Crystals that contain niobium and the search for a wanted Debye temperature

We look among 12 crystals that contain niobium for one whose Debye temperature equals 709.1 K to within 20.0 K. Each candidate in turn receives an r2SCAN calculation in the unnamed code.

For each candidate, the volume per atom is already known from previous calculations. The table collects these values.

```
candidate,structure,volume per atom (Å³)
Ti2NbCN2,I4/mmm,10.14
HfTaNb2N4,P-6m2,10.85
NbMoN2,Imm2,10.45
NbIrRu2,P4/mmm,14.61
TaNb2N3,R32,10.83
Hf2NbCN2,P-3m1,11.59
Zr2TiNbN4,P-6m2,11.04
Nb3AgPtW3,Pmmm,16.67
NbPt3,Cu3Au type,15.69
TaNbW2Si8,P-1,13.97
NbW3,P4/mmm,16.33
Nb6AlIr,Pm-3,17.18
```

The choice of the next candidate follows a trend seen in earlier results for crystals that contain niobium: a larger volume per atom mostly comes with a lower Debye temperature.

1. For Ti2NbCN2, our first candidate, the calculation yields 871.2 K.
2. Too high a value calls for a larger volume per atom. With 11.04 Å³, Zr2TiNbN4 fits, and its calculation yields 679.0 K.
3. The last two results, joined by a straight line, point to a volume per atom of about 10.90 Å³. Of the candidates left, HfTaNb2N4 (10.85 Å³) comes closest, and its calculation returns 623.0 K.
4. The rule of thumb fails for HfTaNb2N4, whose result lies further from the target. The volume per atom therefore does not determine everything, and we carry on. Since the result falls short of the target, the next candidate has a smaller volume per atom. We take NbMoN2 (10.45 Å³) and find 749.6 K.
5. This result is too high, so we turn to a crystal with a larger volume per atom: TaNb2N3, whose volume per atom is 10.83 Å³. It gives 712.2 K.

The result meets the target of 709.1 K, so this crystal is the one sought.